SiGe3 (C2/m): finding the biaxial strain in the (100) plane that gives a chosen density

I looked for the biaxial strain in the (100) plane at which the density of SiGe3 (C2/m) hits 4.708 g/cm³ (tolerance 0.010 g/cm³), using PET-OMAD-S in UPET. Runs are only available at -1.6, -0.8, 0, +0.8 and +1.6 %.

A first run at 0 % gives 4.647 g/cm³.

The value is too low, and since stretching a crystal usually lowers its density, the next run uses -0.8 %. It gives 4.703 g/cm³. This is within the tolerance, and the search is done.